## Search among crystals that contain oxygen for a wanted volume per atom

Calculations with PBE in the unnamed plane-wave code were run one candidate at a time to find which of 15 crystals that contain oxygen had a volume per atom of 12.337 Å³, within 0.200 Å³. Before the search, the mean atomic mass of every candidate was already known. The values are listed here.

| candidate | structure | mean atomic mass (u) |
|---|---|---|
| MgZnO2 | P4/mmm | 30.42 |
| Sr2NiWO6 | I4/m | 51.38 |
| RbYMo2O6 | P4/mmm | 46.23 |
| ZrSnPb2O6 | P4/mmm | 72.03 |
| CaLaFe2O6 | Fm-3m | 38.67 |
| W2TeO9 | Cm | 53.27 |
| ZnO | zinc blende | 40.69 |
| ZnCuO2 | C2/m | 40.23 |
| BeGa2O4 | P2_1/m | 30.35 |
| Mg2ZnCuO4 | R3m | 30.19 |
| YAlO3 | R-3c | 32.78 |
| ZrHfO4 | Pmmn | 55.62 |
| MnO | NiAs type | 35.47 |
| NaLiCu2O4 | P-1 | 27.63 |
| BaTi2PbO6 | I4mm | 53.63 |

Among crystals that contain oxygen, earlier results indicated that the volume per atom was mostly larger where the mean atomic mass was higher. The search was guided by this.

1. The search began with RbYMo2O6. Its volume per atom was calculated as 12.589 Å³.
2. The result was above the target, and we moved to a lower mean atomic mass with ZnO (40.69 u), which gave 12.312 Å³.

This crystal met the requirement, and no further candidates were checked.